Calculations with PBE+D3, run in CP2K, can tell us at which biaxial strain in the (0001) plane the band gap of Cd6Te5Se (P31m) comes to 0.448 eV, within a tolerance of 0.004 eV. The atomic positions and cell shapes come from an earlier relaxation with PBE, a different method from the one used for the values themselves. Only the following settings can be computed: 0, +0.8, +1.6 and +2.4 %.

At 0 %, the starting point, the result is 0.534 eV. The first run already used a setting at one end of the available range, and its result came out too high. That leaves only settings on one side to try, so the next run uses +0.8 %. It gives 0.531 eV. The result has moved toward the target but has not reached it, so we continue to +2.4 % and get 0.450 eV. This result is within the tolerance, which brings the search to an end.